## Biaxial strain in the (001) plane and the maximum zone-centre phonon frequency without LO shift of FeSi (P2_13)

At which biaxial strain in the (001) plane does the maximum zone-centre phonon frequency without LO shift of FeSi (P2_13) reach 493 cm⁻¹, within 2 cm⁻¹? We answer this with r2SCAN calculations in VASP 6.6.1. The calculations can be run at -0.8, 0, +0.8 and +1.6 % and at no other settings.

A first run at 0 % yields 489 cm⁻¹. The result lies below the target. To find the direction, a second run at +1.6 % follows, giving 478 cm⁻¹.

A linear estimate from the last two points puts the target near -0.58 %. We run at -0.8 %, the closest setting, and get 499 cm⁻¹. Neither -0.8 % nor 0 % gives a result within the tolerance, although the target 493 cm⁻¹ lies between them and no setting lies in between. Of the two, 0 % is closer, with 489 cm⁻¹. A linear estimate places the target at about -0.32 %.

The following table gives every run from this page in the order it was made.

\begin{tabular}{lr}
\hline
strain (\%) & max. phonon at Γ, no LO shift (cm⁻¹) \\
\hline
0 & 489 \\
1.6 & 478 \\
-0.8 & 499 \\
\hline
\end{tabular}